# Matching a target mean nearest-neighbour distance within crystals of space group Imm2

We screen 13 crystals of space group Imm2 for a mean nearest-neighbour distance of 2.6534 Å, allowing 0.0300 Å, with sequential PBEsol calculations in the unnamed plane-wave code. We list the known mean atomic mass of the candidates below.

```
candidate  mean atomic mass (u)
BaHf2PbO6                    80
KScCuO3                      33
HfTaMoC3                     82
SiGe2SnO8                    35
Hf2SiGeO8                    49
TaVN2                        65
KCuSbO3                      45
TiNb3N4                      48
ZrSi2SnC2                    48
MgZn2Te3                     90
Si5Ge7Sn2                    63
MgCd2SeS2                    65
WMo3C4                       65
```

In earlier results for crystals of space group Imm2, crystals with a higher mean atomic mass mostly show a larger mean nearest-neighbour distance. The search relies on this trend.

For BaHf2PbO6, the first candidate, the calculation gives 2.1599 Å.

This is too low, so we turn to a crystal with a higher mean atomic mass: MgZn2Te3, with a mean atomic mass of 90 u, gives 2.6513 Å.

This crystal fulfils the criterion, which concludes the search.